**Crystals that contain potassium: screening for a target minimum direct gap**

We calculate the minimum direct gap of 13 crystals that contain potassium one by one with LDA in Quantum ESPRESSO 7.5 until one reaches 7.856 eV within 0.090 eV. The following table collects the mean nearest-neighbour distance of the candidates from earlier calculations.

| candidate | mean nearest-neighbour distance (Å) |
|---|---|
| K2SiF6 (Fm-3m) | 1.93 |
| K2Te (antifluorite) | 3.43 |
| KLaTi2O6 (P4/mmm) | 2.07 |
| KNbO3 (Amm2) | 2.08 |
| KTiCuN2 (P-4m2) | 2.14 |
| KYS2 (R-3m) | 2.81 |
| KCuTe (P6_3/mmc) | 2.84 |
| K3Sb (Fm-3m) | 3.54 |
| K3P (P6_3/mmc) | 3.19 |
| K3ClO (Pm-3m) | 2.70 |
| KLiPb2Cl6 (P4/mmm) | 2.97 |
| K5SeCl3 (P-62m) | 2.97 |
| KTaO3 (cubic perovskite) | 2.14 |

The choice follows a trend from earlier results for crystals that contain potassium: where the mean nearest-neighbour distance is larger, the minimum direct gap is mostly smaller.

The search begins with K5SeCl3. Its minimum direct gap is 0.602 eV. We are below the target and move to a smaller mean nearest-neighbour distance: K2SiF6, at 1.93 Å, yields 7.848 eV. With this result the crystal matches 7.856 eV, and the search stops after two runs.